Calculations with PBEsol in VASP are used to find at which strain along [0001] under uniaxial stress the mean nearest-neighbour distance of MoSi4C5 (P3m1) comes to 1.894 Å, within 0.001 Å. Calculations can be done at -1.5, 0, +1.5 and +3 % only.

First run: 0 %, giving 1.898 Å.

So far the value is too high. We know that stretching a crystal usually moves its atoms apart. The search therefore moves to -1.5 % and obtains 1.894 Å. This is within the tolerance, so the search ends.